Search among 11 crystals that contain silver for a net spin moment per atom of 0.91 μB, within 0.03 μB. Each net spin moment per atom is calculated separately, with WC in FLEUR. The geometries come from an earlier relaxation with PBE.

From earlier calculations, the density of states near the Fermi level is known for every candidate. It is listed below.

```
candidate          DOS within 0.2 eV of the Fermi level (states/eV per atom)
CoAg (CsCl type)                                                        1.26
AlCo2Ag (P-6m2)                                                         1.20
CoAg (Cmmm)                                                             1.11
CoAg (R-3m)                                                             1.06
TiCo2Ag (P-6m2)                                                         0.85
Co2CuAg (P-6m2)                                                         1.03
CoAg (P4/nmm)                                                           0.78
LiNi2AgO4 (P2/m)                                                        0.38
MnNi4Ag3 (I4/mmm)                                                       0.99
LaV2AgO6 (P4/mmm)                                                       0.33
LuAg2RuO4 (C2/m)                                                        0.46
```

Earlier data on crystals that contain silver help here. Those with a higher density of states near the Fermi level tend to have a larger net spin moment per atom. So the density of states near the Fermi level points to the next candidate.

First candidate: LiNi2AgO4, giving 0.18 μB. The result is below the target. So the next pick is CoAg (Cmmm), with a higher density of states near the Fermi level of 1.11 states/eV per atom. It gives 0.88 μB. The tolerance is met, so this is the crystal we wanted.